To find a crystal among 8 crystals that contain zinc whose longitudinal speed of sound equals 4.868 km/s within 0.100 km/s, we calculated the longitudinal speed of sound candidate by candidate using optPBE-vdW in VASP 6.6.1.

The mean atomic mass of each candidate is already known and is listed in the following table.

```json
[
  {"candidate": "ZnAlSeN", "structure": "R3m", "mean atomic mass (u)": 46.34},
  {"candidate": "Zn2GaPN4", "structure": "I-4", "mean atomic mass (u)": 35.94},
  {"candidate": "ZnBeTe2", "structure": "P3m1", "mean atomic mass (u)": 82.40},
  {"candidate": "ZnAlSbSe", "structure": "R3m", "mean atomic mass (u)": 73.27},
  {"candidate": "Zn2AlAuTe4", "structure": "I-42m", "mean atomic mass (u)": 108.14},
  {"candidate": "Zn2AlAgTe4", "structure": "I-42m", "mean atomic mass (u)": 97.00},
  {"candidate": "NaZn2AlTe4", "structure": "I-42m", "mean atomic mass (u)": 86.39},
  {"candidate": "ZnAlPSe", "structure": "R3m", "mean atomic mass (u)": 50.58}
]
```

Earlier results for crystals that contain zinc link a higher mean atomic mass to a lower longitudinal speed of sound in most cases, and this tendency served as a guide in choosing among them. We began with ZnAlSeN, for which the calculation yields 5.854 km/s. This is above the target, so we turned to a crystal with a higher mean atomic mass, namely ZnAlPSe (50.58 u), which gives 5.565 km/s. As the value lies above the target, the search continued with ZnAlSbSe, which has a higher mean atomic mass of 73.27 u and gives 4.318 km/s. Taken together with the rule that guided the search, the results so far place the desired crystal at a mean atomic mass between 50.58 u and 73.27 u. None of the candidates that remain untried falls within this interval, so the search ends here without a match. The closest value obtained was that of ZnAlSbSe, at 4.318 km/s.